### Selection of a crystal by formation energy from crystals of space group Cmmm

Which of 12 crystals of space group Cmmm has a formation energy of 0.4689 eV/atom, within 0.0800 eV/atom, is determined with optB88-vdW in CP2K, the formation energy being calculated for one candidate at a time.

The mean atomic mass of each candidate is already known and is listed below.

| candidate | mean atomic mass (u) |
|---|---|
| Zr3HfC2N2 | 63.02 |
| AgW | 145.86 |
| W2SiGe | 117.10 |
| ZrSi | 59.65 |
| TiMo | 71.91 |
| TaSi | 104.52 |
| HfSi | 103.29 |
| NbSi | 60.50 |
| Al4CuRu | 45.42 |
| AgMo | 101.91 |
| Zr3HfN4 | 63.52 |
| NbSbCl8 | 49.83 |

It is known from earlier results for crystals of space group Cmmm that the formation energy is mostly higher when the mean atomic mass is higher. The search is directed accordingly.

HfSi is calculated first and yields -0.4475 eV/atom. This is too low, so a crystal with a higher mean atomic mass is taken next: AgW, with 145.86 u. It gives 0.6758 eV/atom. Too high a value is obtained, so the search moves to a lower mean atomic mass. For W2SiGe, with 117.10 u, the result is 0.4576 eV/atom. The target is met by this crystal, so no further candidates are examined.